Here we look for the biaxial strain in the (001) plane at which the density of AlF3 (ReO3 type) equals 3.013 g/cm³, within 0.010 g/cm³, based on PET-MAD-S 1.6 calculations in UPET 0.3.1. Runs are available only at the following settings: -2, -1, 0, +1 and +2 %.

At +1 %, the starting point, the result is 2.940 g/cm³. The value so far is too low. Since stretching a crystal usually lowers its density, the next setting to try is 0 %, and it gives 2.992 g/cm³. Going the same way a bit further, the run at -1 % gives 3.045 g/cm³. Between -1 % and 0 % there is no available setting, and neither of them comes within the tolerance of the target. The target, 3.013 g/cm³, still lies between their two results. The closer of the pair is 0 %, at 2.992 g/cm³, and a straight-line estimate places the target at about -0.4 %.

The table below lists all of these runs in the order in which they were made.

| strain (%) | density (g/cm³) |
|---|---|
| 1 | 2.940 |
| 0 | 2.992 |
| -1 | 3.045 |